Among 9 crystals that contain tantalum, we look for a minimum direct gap of 2.6 eV within 0.1 eV, calculating one candidate after another with r2SCAN in VASP 6.6.1. Earlier calculations give the formation energy of each candidate:

```
candidate  structure  formation energy (eV/atom)
Ca2ScTaO6     P4/mmm                      -3.358
ScTaO4         I-4m2                      -3.477
TaAl2BiO8         P2                      -2.572
ScTaO4        P2_1/c                      -3.485
Mg2TaN3         C2/m                      -1.367
Rb2KTaO8       I-42m                      -1.593
LaTa2AlS8         C2                      -1.272
K2TaAgS4        Fddd                      -1.211
LuTaO4            Pc                      -3.521
```

In earlier results for crystals that contain tantalum, the formation energy and the minimum direct gap mostly moved in opposite directions, with a higher formation energy matching a smaller minimum direct gap. This informs which candidate comes next.

The first candidate is ScTaO4 (I-4m2), and its minimum direct gap comes out as 3.5 eV. Since the value is above the target, we turn to TaAl2BiO8, with a higher formation energy of -2.572 eV/atom. It returns 2.1 eV. The result falls short of the target. We move to a lower formation energy and take Ca2ScTaO6 (-3.358 eV/atom), which yields 2.4 eV. Status: no match found. The rule guiding the search, together with the results so far, puts the required formation energy between -3.477 eV/atom and -3.358 eV/atom. None of the candidates not yet computed lies there. Closest result: Ca2ScTaO6, with 2.4 eV.